The aim is a band gap of 1.566 eV for AlGaIn2As2P2 (Pmm2), within 0.008 eV, and the setting to vary is the shear strain between [100] and [010]. Each run is an HSE06@PBE calculation in GPAW. The crystal structures had been relaxed beforehand with a different method, LDA. Keep in mind that the only settings I am able to compute are 0, +1.5, +3 and +4.5 %.

The first run, at +3 %, gives 1.583 eV. The result lies above the target, and a second run is needed to find the direction. At +1.5 % it comes out at 1.624 eV. The last step went the wrong way, so I try +4.5 %, on the other side. It gives 1.543 eV. I cannot reach 1.566 eV with the settings available. The neighbours +3 % and +4.5 % bracket it without either being within the tolerance. My best choice is +3 %, with 1.583 eV, and a straight line between the two results suggests about +3.6 %.